Here the question is which of 10 films with (010) faces reaches an ionisation energy of 5.93 eV within 0.10 eV, answered by calculating one candidate at a time with PBE+D4 in CP2K. Prior to computing the properties, each structure was relaxed with PBEsol. For reference, the table below lists the band gap of all candidates, taken from earlier calculations.

```
candidate        crystal structure    film  band gap (eV)
KLaC2O6(010)                    Cm  10.4 Å           4.42
Na2CuF4(010)                P2_1/c   4.6 Å           2.97
Al2In3As4N(010)                R3m   6.0 Å           0.45
Cs2BrClO6(010)                  Cm   6.4 Å           4.35
BaGa2As2(010)               P2_1/c  19.7 Å           0.87
Al2InAs2P(010)                  Cm   6.1 Å           0.44
Au2S3(010)                    Fdd2  10.6 Å           0.34
AlGa3Sb4(010)                   Cm   4.3 Å           1.06
Si2N2O(010)                 Cmc2_1   8.3 Å           3.01
LaSi(010)                     Pnma   4.0 Å           0.17
```

Earlier results for films with (010) faces show that those with a larger band gap mostly have a higher ionisation energy. This trend guided the choice of candidates.

Calculation starts with KLaC2O6(010), which gives 6.21 eV.

Too high. A crystal with a smaller band gap is chosen, Cs2BrClO6(010) (4.35 eV), and gives 6.41 eV.

Contrary to the rule of thumb, the value for Cs2BrClO6(010) lies further from the target, which indicates that the band gap alone does not decide the outcome. As the value is above the target, Si2N2O(010) is chosen next for its smaller band gap of 3.01 eV, and it gives 6.57 eV.

This step, to Si2N2O(010), took the result away from the target despite the rule of thumb, and the band gap is therefore not all that matters. As the value is above the target, Na2CuF4(010) is chosen next for its smaller band gap of 2.97 eV, and it gives 5.90 eV.

This crystal is therefore the one sought, and the search ends here.